The density of Ga3InO6 (R3) is to be brought to 6.781 g/cm³, within 0.020 g/cm³, by adjusting the biaxial strain in the (0001) plane. Each setting is calculated with PET-OMAD-S using UPET 0.3.1. Calculations are available only at the following settings: -2, -1, 0, +1 and +2 %.

Starting at 0 %, the result is 6.691 g/cm³.

It is known that stretching a crystal usually lowers its density. With the current value too low, the next run therefore uses -1 % and returns 6.769 g/cm³.

The result agrees with the target of 6.781 g/cm³ within the tolerance, so the search stops here.